## How the strain along [010] under uniaxial stress sets the density of InCl (Cmcm)

Using VASP with PBEsol, we search for the strain along [010] under uniaxial stress at which the density of InCl (Cmcm) comes to 4.476 g/cm³ within 0.005 g/cm³. The choice is restricted to the settings -2.4, -1.2, 0, +1.2 and +2.4 %, since runs are possible at these values only.

A first calculation at 0 % yields 4.529 g/cm³. It is well established that stretching a crystal usually lowers its density. With the current value too high, the sensible next choice is +2.4 %, and it yields 4.479 g/cm³. That meets the target: at +2.4 %, the result is 4.479 g/cm³, after two runs in total.